The goal is to find the biaxial strain in the (100) plane at which the density for Cu2AgAuSn2 (I4mm) comes to 9.72 g/cm³, within 0.01 g/cm³. I ran PBE calculations in GPAW at several settings. The calculations can only be done at -1, 0, +1 and +2 %. Any answer has to come from that set.

I started at 0 % and got 9.80 g/cm³.
The value so far is too high. Since stretching a crystal usually lowers its density, the next setting to try is +1 %, which gave 9.72 g/cm³.
That sits within the tolerance of the target, so no further runs are needed. Total: two runs.